We look for the pressure that brings the lattice parameter a of BaSrZr2O6 (P4/mmm) to 5.8326 Å, to within 0.0030 Å, with r2SCAN calculations run in GPAW 26.7.0. The available settings are 0, 1.5, 3, 4.5 and 6 GPa, and no others.

At 0 GPa, the first result is 5.9012 Å. So far the result is too high, and pressure usually shortens the lattice parameters. The search therefore moves to 1.5 GPa and obtains 5.8836 Å.

A straight line through the last two results points to roughly 5.8 GPa. We take 6 GPa, the nearest setting available, and get 5.8346 Å. That meets the target 5.8326 Å within the tolerance. Search complete after three runs.